One candidate at a time, PET-OMAD-S calculations in UPET 0.3.1 give the maximum zone-centre phonon frequency without LO shift of 9 crystals of three elements, until one reaches 105.4 cm⁻¹ within 20.0 cm⁻¹. The table lists the mean nearest-neighbour distance of the candidates, taken from earlier calculations.

| candidate | structure | mean nearest-neighbour distance (Å) |
|---|---|---|
| PbSb2Te4 | I-4m2 | 3.029 |
| Cu3Ag2Pt | Cm | 2.599 |
| CuAu2Sn3 | Cmc2_1 | 2.706 |
| Hf3Nb2N5 | C2/m | 2.195 |
| ReWO6 | Cmmm | 1.879 |
| Ta3Nb4N7 | C2/m | 2.163 |
| LiZnPt2 | P4/mmm | 2.563 |
| In3BP4 | R3m | 2.328 |
| VGaFe2 | Heusler | 2.444 |

The choice is guided by earlier results for crystals of three elements: where the mean nearest-neighbour distance is larger, the maximum zone-centre phonon frequency without LO shift is mostly lower.

1. We start with VGaFe2, which gives 296.0 cm⁻¹.
2. Too high, so we move to a larger mean nearest-neighbour distance: CuAu2Sn3, with 2.706 Å, gives 196.4 cm⁻¹.
3. A linear estimate from the last two results gives a mean nearest-neighbour distance of about 2.945 Å. The closest remaining candidate, PbSb2Te4 at 3.029 Å, yields 118.1 cm⁻¹.

With the target of 105.4 cm⁻¹ met within tolerance, this crystal ends the search. In total, three runs were made.